We seek a crystal with an ionisation energy of 5.313 eV, within 0.070 eV, among 14 films with (11-20) faces. Each candidate is calculated in turn with PBEsol, using VASP.

For each candidate, earlier calculations provide the mean nearest-neighbour distance. They are summarised below.

| candidate | crystal structure | film | mean nearest-neighbour distance (Å) |
|---|---|---|---|
| AlGaO3(11-20) | R-3 | 9.8 Å | 1.853 |
| AlGaAsP(11-20) | P3m1 | 5.9 Å | 2.369 |
| ZnAlPS(11-20) | R3m | 13.4 Å | 2.301 |
| Al2GaSbAs2(11-20) | P3m1 | 4.1 Å | 2.443 |
| GaBP2(11-20) | P3m1 | 3.5 Å | 1.972 |
| AlInO3(11-20) | R3m | 6.5 Å | 1.878 |
| NaGdSeS(11-20) | R3m | 4.1 Å | 2.642 |
| AlIn3P4(11-20) | P3m1 | 10.2 Å | 2.454 |
| In2SbP(11-20) | R3m | 8.7 Å | 2.605 |
| MgPbSeS(11-20) | P-6m2 | 5.9 Å | 2.635 |
| Al2Ga2InSb5(11-20) | R3m | 4.4 Å | 2.635 |
| AlInAs2(11-20) | P3m1 | 10.4 Å | 2.491 |
| MgZnO2(11-20) | R3m | 8.1 Å | 1.918 |
| RbBa2PCl2(11-20) | P-6m2 | 6.7 Å | 3.059 |

Earlier work on films with (11-20) faces links the mean nearest-neighbour distance to the ionisation energy inversely. Where the mean nearest-neighbour distance is larger, the ionisation energy mostly falls. This guides the selection.

The first candidate is AlInAs2(11-20). Its ionisation energy comes out as 5.183 eV.

The result is below the target. Moving to a smaller mean nearest-neighbour distance leads to Al2GaSbAs2(11-20), whose mean nearest-neighbour distance is 2.443 Å. The calculation gives 5.346 eV.

This is the crystal that was looked for. No further candidate needs to be examined.